### On the biaxial strain in the (100) plane required for a specified density in WMoS4 (Cm)

Calculations with r2SCAN+D3(BJ) in VASP 6.6.1 are used to find the biaxial strain in the (100) plane at which the density of WMoS4 (Cm) matches 6.304 g/cm³, with a tolerance of 0.020 g/cm³. Runs were possible at -3.6, -2.4, -1.2 and 0 % only, and the discussion below is confined to these settings.

As a starting point, the calculation at -1.2 % gives 6.428 g/cm³. At 0 %, the calculation gives 6.314 g/cm³. This setting was selected because the preceding value was too high and because stretching a crystal usually lowers its density. As this value is within the tolerance of the target, the search is concluded, having required two runs in total.